One candidate at a time, PBEsol calculations in VASP 6.6.1 are used to find which of 11 crystals of the Cu3Au type reaches a Young's modulus of 435 GPa, to within 20 GPa.

Values of mean nearest-neighbour distance for the candidates are known from earlier calculations and are given in the following table.

```
candidate,mean nearest-neighbour distance (Å)
Pd3Rh,2.722
ScPt3,2.795
PdMo3,2.769
Mn3Pd,2.529
AlPd3,2.721
NaHg3,3.204
Co3W,2.510
Rh3Ru,2.669
ThPb3,3.421
Ru3Mo,2.693
Sr3Li,3.997
```

The selection was guided by earlier results for crystals of the Cu3Au type, according to which those with a larger mean nearest-neighbour distance mostly have a lower Young's modulus.

The first candidate is PdMo3. Its Young's modulus comes out as 288 GPa. The value falls short of the target. A smaller mean nearest-neighbour distance is chosen, that of Mn3Pd (2.529 Å), giving 417 GPa. This matches the target within the tolerance, and the search ends with this crystal.